## Minimum direct gap as the selection criterion among crystals of three elements

The aim was to find which of 11 crystals of three elements had a minimum direct gap of 3.3 eV, within 0.1 eV. The minimum direct gap was calculated for one candidate at a time with TASK in VASP 6.6.1. The geometries came from an earlier relaxation with r2SCAN.

Known values of the mean atomic mass for the candidates were as follows.

\begin{tabular}{lrr}
\hline
candidate & structure & mean atomic mass (u) \\
\hline
CdGeN2 & R-3m & 53.26 \\
LiNbO3 & P4mm & 29.57 \\
RbNbO3 & P4mm & 45.27 \\
CsNbO3 & P4mm & 54.76 \\
ScAuGe & half-Heusler & 104.85 \\
In6As5P & P3m1 & 91.21 \\
ZnSiO3 & R-3 & 28.29 \\
Ge3Sn3N8 & R-3m & 49.01 \\
SrMg2As2 & P-3m1 & 57.21 \\
KNbO3 & P4mm & 36.00 \\
NaNbO3 & P4mm & 32.78 \\
\hline
\end{tabular}

Earlier results for crystals of three elements showed that those with a higher mean atomic mass mostly had a smaller minimum direct gap. This trend guided the choice of candidates. Candidate 1, NaNbO3, gave a minimum direct gap of 3.5 eV. The result lay above the target. The next candidate, KNbO3, had a higher mean atomic mass (36.00 u) and gave 3.3 eV. The match was found here, after two runs.